Search of crystals of space group P3m1 that contain nitrogen by mean nearest-neighbour distance

We look for a crystal with a mean nearest-neighbour distance of 2.2002 Å, allowing 0.0200 Å. There are 16 candidates, all crystals of space group P3m1 that contain nitrogen. The calculations use LAK in VASP 6.6.1, one candidate at a time. Each candidate's mean atomic mass is known in advance. It is given below.

| candidate | mean atomic mass (u) |
|---|---|
| AlIn2N3 | 49.8 |
| TaWN | 126.3 |
| InBN2 | 38.4 |
| MgSnN2 | 42.8 |
| HfTi4VN6 | 42.1 |
| ScBN2 | 20.9 |
| ScIn3N4 | 55.7 |
| Al2GaN3 | 27.6 |
| InAlN2 | 42.5 |
| AlWCN | 59.2 |
| YScInN3 | 48.5 |
| HfMo2CN2 | 68.4 |
| ScAlN2 | 25.0 |
| AlGaPN | 35.4 |
| TaW2CN2 | 98.1 |
| TaNb2CN2 | 67.8 |

Earlier results for crystals of space group P3m1 that contain nitrogen help here. In these, the mean nearest-neighbour distance is mostly larger when the mean atomic mass is higher.

First candidate: ScIn3N4. Result: 2.1623 Å.

The result is below the target. We pick a crystal with a higher mean atomic mass. This is AlWCN, at 59.2 u. It gives 1.9653 Å.

This is further from the target, not closer. So the mean atomic mass is not the only factor. We go on with the search after AlWCN. Since the value is too low, we try TaW2CN2, which has a higher mean atomic mass (98.1 u). It gives 2.1983 Å.

So this is the crystal we wanted. It meets 2.2002 Å.